# Strain along [001] under uniaxial stress needed for SnP (rock salt) to reach a target mean nearest-neighbour distance

The task was to find the strain along [001] under uniaxial stress at which the mean nearest-neighbour distance of SnP (rock salt) reached 2.762 Å, within 0.001 Å. This was determined with PBE+D3(BJ) calculations in CP2K 2026.2. Only the settings 0, +1.5, +3 and +4.5 % were available for runs.

The starting point was +1.5 %. The result was 2.772 Å. The first value was above the target. A probe at 0 % was made next and yielded 2.777 Å.

The last two runs, joined by a straight line, indicated about +4.5 %. At +4.5 %, the closest available, the result was 2.762 Å. This was within the tolerance, and the search ended after three runs.